On the pressure required for a given lattice parameter b of InCuTeO (Pmm2)

This section seeks the pressure that brings the lattice parameter b of InCuTeO (Pmm2) to 3.9268 Å within 0.0010 Å, using a series of PET-OMAD-S calculations in UPET 0.3.1. The set of settings at which calculations were possible is limited to 0, 0.5, 1 and 2 GPa.

Calculated at 0 GPa, the value is 3.9543 Å.
At this stage the result is too high. It is known that pressure usually shortens the lattice parameters, and the search therefore moves to 0.5 GPa. This setting gives 3.9467 Å.
A linear estimate from the last two runs places the target near 1.81 GPa. The closest setting that can be used is 2 GPa, and there the value is 3.9267 Å.
The target is thus reached within the tolerance, and the search ends here.